We looked for the pressure that brings the lattice parameter c of ScNbO4 (P-4m2) to 5.01 Å, with a tolerance of 0.01 Å, using PET-OMat-S in UPET 0.3.1. Only the settings 0, 5, 10 and 20 GPa were possible for the runs.

At 0 GPa, the result is 5.26 Å. Since pressure usually shortens the lattice parameters and our value was too high, it made sense to try 10 GPa next. That run gave 5.12 Å. Following a straight line through the two latest points, the target should be at roughly 17.9 GPa. At 20 GPa, the closest setting available, we get 5.01 Å. This meets the target of 5.01 Å within the tolerance, which ends the search.

All of the runs described so far are summarised in the table below, in the order in which they were made.

| pressure (GPa) | c (Å) |
|---|---|
| 0 | 5.26 |
| 10 | 5.12 |
| 20 | 5.01 |